This search concerns MgO (rock salt). We want its lattice parameter a to come to 4.2445 Å, within 0.0020 Å, by choosing the share of Mg replaced by Zn. Each setting is calculated with PBEsol in GPAW. The calculations can be done only at 0, 25, 50 and 75 %.

A first run at 0 % gives 4.2180 Å.

The first run was made at an extreme setting. Its result was too low. That leaves only the settings on one side. The next choice is 50 %, which gives 4.2438 Å.

The result agrees with 4.2445 Å within the tolerance. The search ends after two runs.